## Pressure needed to reach a target minimum direct gap for K2ScTlBr6 (Fm-3m)

Sought here is the pressure that gives K2ScTlBr6 (Fm-3m) a minimum direct gap of 2.3 eV within 0.1 eV. The values come from PBEsol in GPAW. Sampling is restricted to 0, 2, 4 and 8 GPa, with nothing in between.

With 0 GPa as the starting point, the value is 2.7 eV.
Starting from an extreme setting gave a value that was too high. That leaves settings on one side only, and 2 GPa comes next, with a result of 2.3 eV.
The target of 2.3 eV is met within the tolerance, and the search is complete after two runs.